# Biaxial strain in the (001) plane required for a target strain normal to the plane in TiMoSi2 (Pmm2)

We want to find the biaxial strain in the (001) plane that brings the strain normal to the plane of TiMoSi2 (Pmm2) to -1.75 %, within 0.20 %. The strain normal to the plane is calculated with LDA, using VASP. Only the settings -1.5, -0.75, +0.75 and +1.5 % can be used for the calculations.

Starting at -0.75 %, the calculation gives 1.00 %.
The value so far is too high. Since a crystal that is stretched in a plane usually gets thinner across it, the next run moves to +1.5 %, which gives -1.63 %.
This is within the tolerance, so the search ends here after two runs.